Among 10 crystals with the cubic perovskite structure that contain oxygen, we calculate the effective electron mass of one candidate at a time with TPSS in VASP 6.6.1, looking for one within 0.01 mₑ of 0.45 mₑ.

The band gap of every candidate is known from previous calculations. Here they are:

| candidate | band gap (eV) |
|---|---|
| BaZrO3 | 3.288 |
| HfSnO3 | 1.756 |
| CaZrO3 | 3.443 |
| HfPbO3 | 2.466 |
| MgZrO3 | 0.774 |
| PbZrO3 | 2.379 |
| SrZrO3 | 3.430 |
| LuYO3 | 1.045 |
| YAlO3 | 2.918 |
| YBO3 | 2.957 |

Among crystals with the cubic perovskite structure that contain oxygen, a larger band gap has mostly gone together with a larger effective electron mass in earlier results. That helps decide which candidate to try.

We start with MgZrO3, which comes out at 0.24 mₑ.

The value lies below the target. A crystal with a larger band gap should help, so HfPbO3 (2.466 eV) is next, giving 0.26 mₑ.

The result is below the target, so we turn to a crystal with a larger band gap, namely CaZrO3 (3.443 eV), which gives 0.52 mₑ.

A linear estimate from the last two results points to a band gap near 3.180 eV. Of those still untested, BaZrO3 is closest at 3.288 eV, and it comes out at 0.50 mₑ.

The result is above the target, so we turn to a crystal with a smaller band gap, namely YAlO3 (2.918 eV), which gives 0.45 mₑ.

With this result, the search is over: this is the crystal we wanted, found after five runs.